The task is to find the biaxial strain in the (001) plane at which Ge2N2O (Cmc2_1) has a density of 4.30 g/cm³, within 0.01 g/cm³. The calculations are carried out with PBE in GPAW. Calculations can only be run at the following settings: 0, +1, +2 and +3 %.

The first run, at 0 %, gives 4.38 g/cm³. The value so far is too high. Since stretching a crystal usually lowers its density, the next setting should be +1 %, which gives 4.30 g/cm³. This is within the tolerance, so the search stops here.